# Adjustment of number of layers to reach a set band gap for PtO2 (CdI2 type)

The aim was to find the number of layers at which the band gap of PtO2 (CdI2 type) reached 1.715 eV, within 0.020 eV. This was determined by calculations with vdW-DF-C09 in SIESTA. The available settings were limited to 1, 2, 3 and 4 layers, and no runs were made at other values.

The search began at 3 layers, where the calculation gave 1.365 eV.

The result was too low, and by itself it could not show the direction to take. A run at 4 layers followed and gave 1.317 eV.

The previous step had gone the wrong way. With the direction reversed, the next run at 2 layers gave 1.464 eV.

The result had moved toward the target without reaching it, so 1 layer, further in the same direction, was tried next and gave 1.723 eV.

The result lay within the tolerance around the target of 1.715 eV, so no further run was made.

The table below gives every run described above, in the order of execution.

| layers | band gap (eV) |
|---|---|
| 3 | 1.365 |
| 4 | 1.317 |
| 2 | 1.464 |
| 1 | 1.723 |